The task: find, among 8 crystals of space group Cm, a crystal whose minimum direct gap is 1.41 eV, within 0.08 eV. Each candidate gets its own LDA calculation in GPAW 26.7.0. The calculations start from crystal structures that r2SCAN has already relaxed. Below we list the mean atomic mass of the candidates, known beforehand.

\begin{tabular}{lr}
\hline
candidate & mean atomic mass (u) \\
\hline
Ga8AsP7 & 53.10 \\
Ge2Sb2Te4S & 103.47 \\
YScGa4N6 & 41.40 \\
ScAl2Ga2InN6 & 36.44 \\
YScIn4N6 & 56.43 \\
Zn2Cd3HgS6 & 71.75 \\
YScB4N6 & 21.76 \\
YScAl4N6 & 27.15 \\
\hline
\end{tabular}

The choice follows a trend seen in earlier results for crystals of space group Cm. Those with a higher mean atomic mass mostly have a smaller minimum direct gap.

We start with Zn2Cd3HgS6, whose minimum direct gap comes out at 0.71 eV. Too low. A lower mean atomic mass should help, so we try YScIn4N6 (56.43 u) and get 1.46 eV. With this crystal the search is complete after two runs, since it is the one we are looking for.